Among 13 crystals of four elements, we look for one whose band gap lies within 0.08 eV of 2.04 eV. The calculations use GPAW at the RPBE level, one candidate at a time. Structural relaxation was carried out separately, using PBEsol, before the properties were calculated. Below, the candidates are listed together with their mean atomic mass, which is known beforehand.

```
candidate	mean atomic mass (u)
Sr2TiI2N2 (I4/mmm)	72
ZnCdSeS (Pmc2_1)	72
ZrHfW2O8 (C222)	64
Zn4CdSe4S (Imm2)	72
Mg3Pb3Se2S4 (Cm)	82
Mg3Cd3Se2S4 (Cm)	58
ScGa2InO6 (P-3m1)	40
TiTaCo9W (P4mm)	79
Hf2SiGeO8 (Cmmm)	49
GaIn2SbP2 (P3m1)	81
ZrHfTiO6 (P3m1)	46
LiFePO4 (I-4)	23
KLaSn2O6 (P4/mmm)	51
```

Earlier results for crystals of four elements show that those with a higher mean atomic mass mostly have a smaller band gap, and this guides the choice of the next candidate.

For the first candidate, Hf2SiGeO8, the result is 1.76 eV. The last result is short of the target, so the search moves to ScGa2InO6, which has a lower mean atomic mass (40 u). It returns 2.29 eV. Drawing a straight line through the two most recent results points to a mean atomic mass near 44 u. We therefore try ZrHfTiO6 (46 u) and obtain 2.00 eV. As this falls within the tolerance, the search ends with this crystal after three runs.